## Choice of pressure to reach a specified lattice parameter c for SrZr2PbO6 (P4/mmm)

The aim is to find the pressure at which the lattice parameter c of SrZr2PbO6 (P4/mmm) reaches 8.3096 Å, to within 0.0090 Å. This is answered with PET-OMat-S calculations in UPET. The set of permitted settings is limited to 0, 3, 6, 9 and 12 GPa, and any run must use one of these.

At 0 GPa, the starting point, the result is 8.3633 Å. It is known that pressure usually shortens the lattice parameters. With the present value too high, the search therefore moves to 3 GPa, which returns 8.3112 Å. The result is within tolerance, which concludes the search.